The question here is which of 15 crystals of space group Imm2 that contain arsenic has a volume per atom of 23.84 Å³, within 0.20 Å³. The volume per atom was calculated with PET-OMAD-S+D3(BJ) in UPET 0.3.1, for one candidate at a time. Before the search, the mean atomic mass of each candidate was already available. It is listed below.

\begin{tabular}{lr}
\hline
candidate & mean atomic mass (u) \\
\hline
AlGaInAs3 & 73 \\
Ga3AsP2 & 58 \\
Ga2In3AsP4 & 68 \\
AlGa2As3 & 65 \\
GaIn2AsN2 & 67 \\
Al3AsP2 & 36 \\
GaIn2As3 & 87 \\
Ga2InAs2P & 73 \\
Ga5As3P2 & 64 \\
In3AsP2 & 80 \\
Al2GaSb2As & 74 \\
In3SbAsP & 95 \\
In5As2P3 & 82 \\
Al3In2As5 & 69 \\
Al2In3As5 & 77 \\
\hline
\end{tabular}

The choice is guided by earlier results for crystals of space group Imm2 that contain arsenic: those with a higher mean atomic mass mostly also have a larger volume per atom.

We started with GaIn2As3, which gives 25.48 Å³. Since the result is too high, we moved to a lower mean atomic mass and calculated In3AsP2 (80 u), obtaining 25.54 Å³. For In3AsP2, the value moved away from the target instead of toward it. Clearly the mean atomic mass is not the only factor, but the search goes on. Since the result is too high, we moved to a lower mean atomic mass and calculated AlGaInAs3 (73 u), obtaining 23.78 Å³. That matches the target of 23.84 Å³, so this is the crystal sought, found after three runs.